**A wanted band gap among crystals that contain silicon: search notes**

Target: a band gap of 2.953 eV (tolerance 0.100 eV) among 9 crystals that contain silicon. I run r2SCAN in VASP 6.6.1 on one candidate after another. Before these calculations I had relaxed all crystal structures with PBE. The candidates with their known mean atomic mass:

```
candidate   structure  mean atomic mass (u)
Si3Sb4         P6_3/m                  81.6
ZnW6SiS6          P-6                  99.2
Ca2Hg3Si         R-3m                 118.3
SnSiO4        P-42_1m                  35.1
HfSi4Ge6Sn       C222                  70.4
Zr2SiGeO8        Cmm2                  34.3
Si6Sn5C            Cm                  64.5
HfSi5N8            Pm                  30.8
Hf2SiGeO8        Cmm2                  48.8
```

My choice follows earlier results for crystals that contain silicon, in which a higher mean atomic mass mostly came with a smaller band gap.

Run 1 is ZnW6SiS6, giving 0.000 eV.

Too low, so next a crystal with a lower mean atomic mass: SnSiO4, at 35.1 u. It gives 2.397 eV.

Below target, so I go to HfSi5N8, with a lower mean atomic mass of 30.8 u, and get 3.327 eV.

The result is too high. Next is Zr2SiGeO8, with a mean atomic mass of 34.3 u, which is higher. It gives 2.994 eV.

This is the crystal I was looking for, and the search ends after four runs.